Candidate search for a given electronic permittivity among crystals of three elements

Target: an electronic permittivity of 6.30, within 0.10, among 10 crystals of three elements. Candidates are calculated one at a time with r2SCAN in the unnamed code. Structures: relaxed with PBEsol prior to these calculations. Earlier calculations give the following values of band gap for the candidates.

```json
[
  {"candidate": "MgZnSe2 (P-4m2)", "band gap (eV)": 2.46},
  {"candidate": "MgZnTe2 (P-4m2)", "band gap (eV)": 2.16},
  {"candidate": "Hf3Si3N8 (R3)", "band gap (eV)": 3.22},
  {"candidate": "MgZnS2 (P-4m2)", "band gap (eV)": 3.27},
  {"candidate": "Bi4SeS5 (P2_1/m)", "band gap (eV)": 1.35},
  {"candidate": "Hf3Si3N8 (P-6)", "band gap (eV)": 2.79},
  {"candidate": "Ca2BrF3 (R3m)", "band gap (eV)": 5.28},
  {"candidate": "MgZnO2 (P-4m2)", "band gap (eV)": 2.51},
  {"candidate": "Zn2SeS (P-4m2)", "band gap (eV)": 2.23},
  {"candidate": "Hf3TiO8 (I-42m)", "band gap (eV)": 3.83}
]
```

Guide for the choice: in earlier results on crystals of three elements, those with a larger band gap mostly had a lower electronic permittivity.

Candidate 1, MgZnSe2: electronic permittivity 5.22.

The value is too low. Zn2SeS, with a smaller band gap of 2.23 eV, comes next and gives 5.90.

That is too low. Next comes a crystal with a smaller band gap: MgZnTe2, at 2.16 eV. It gives 6.26.

This crystal is the one sought. Search complete.